This search covers 11 crystals that contain sodium. The target is a maximum zone-centre phonon frequency without LO shift of 485 cm⁻¹, within 30 cm⁻¹. We run PBEsol in VASP 6.6.1 for one candidate at a time.

Here is the volume per atom for each candidate, taken from earlier calculations.

```
candidate                  volume per atom (Å³)
NaBH4 (P4_2/nmc)                           8.77
NaClO3 (P2_1/m)                           13.92
BaNaF3 (cubic perovskite)                 14.71
Na3AuO (Pm-3m)                            18.82
CsNa2CuTe2 (P4mm)                         35.65
Cs2NaCl3 (P-3m1)                          33.85
NaLiTa2O6 (Cmmm)                          11.62
NaAlSi (P4/nmm)                           20.53
NaSn2 (I4/mmm)                            26.94
Na3LiCl4 (P-43m)                          26.82
NaLiS2 (P6_3/mmc)                         19.10
```

We use a trend from earlier results. In crystals that contain sodium, a larger volume per atom usually comes with a lower maximum zone-centre phonon frequency without LO shift.

We start with Na3AuO. Its maximum zone-centre phonon frequency without LO shift comes out as 370 cm⁻¹. This falls short. We try NaClO3, with a smaller volume per atom of 13.92 Å³. It gives 957 cm⁻¹. Too high. We move to a larger volume per atom and choose BaNaF3, whose volume per atom is 14.71 Å³. The result is 499 cm⁻¹. This value is close enough to 485 cm⁻¹. We have found our crystal.